### Searching crystals that contain aluminium for a target transverse speed of sound

This section describes a search over 11 crystals that contain aluminium. The target is a transverse speed of sound of 4.3 km/s, with a tolerance of 0.1 km/s, and each transverse speed of sound is computed with PET-OMat-S in UPET, one candidate at a time. The table below lists the mean atomic mass of each candidate, which is already known.

```
candidate,mean atomic mass (u)
AlCu (NiAs type),45.3
AlGaInN3 (P2_1),42.3
AlGaBP3 (P3m1),33.4
Al2PtIr (P4/mmm),110.3
AlFe6Si (R-3m),48.8
AlGaSbAs (R3m),73.3
ScAlN2 (P-4m2),25.0
AlIn3Ag4Se8 (C2),89.7
NbAlPb2O6 (P4/mmm),63.0
Al2Ga2SbAsP2 (C2),56.5
TaAl2Ag (I4/mmm),85.7
```

In crystals that contain aluminium, as earlier results show, the transverse speed of sound mostly decreases as the mean atomic mass becomes higher. This served as our guide in the search.

First we calculate Al2Ga2SbAsP2 and obtain 3.2 km/s.

To bring the value up, we take ScAlN2, which has a lower mean atomic mass (25.0 u). This gives 4.4 km/s.

Since this crystal meets the target, we stop here.